# Matching a chosen effective electron mass among crystals that contain tin: a worked exercise

Our target is an effective electron mass of 0.620 mₑ, with a tolerance of 0.020 mₑ. The candidates are 10 crystals that contain tin. We compute their effective electron masses one by one with vdW-DF-C09 in SIESTA. All crystal structures had been optimized with r2SCAN before the calculations. Before starting, we collect the band gap of each candidate. These results come from earlier calculations and appear in the table below.

```
candidate  structure  band gap (eV)
ScTaSn2O6      Fm-3m            1.8
BaCaSn2O6     P4/mmm            0.9
Ti2SiSnO8       Pmmm            1.2
K2SnBr6       P2_1/c            1.7
GeSn3O8         Immm            0.7
HfSn3O8         Pmmm            1.4
LaTaSn2O6      Fm-3m            1.2
CaSn2PbO6     P4/mmm            1.2
SiGe2SnO8       Imm2            1.7
Si2GeSnO8         P1            3.2
```

Earlier results give us a guide for crystals that contain tin. The band gap and the effective electron mass mostly rise together in them. So a larger band gap points to a larger effective electron mass. The first candidate is ScTaSn2O6. Its effective electron mass comes out as 0.251 mₑ. The result falls short of the target. The next candidate should have a larger band gap. We take Si2GeSnO8, whose band gap is 3.2 eV, and obtain 0.617 mₑ. The tolerance is met. We have found the crystal after two runs.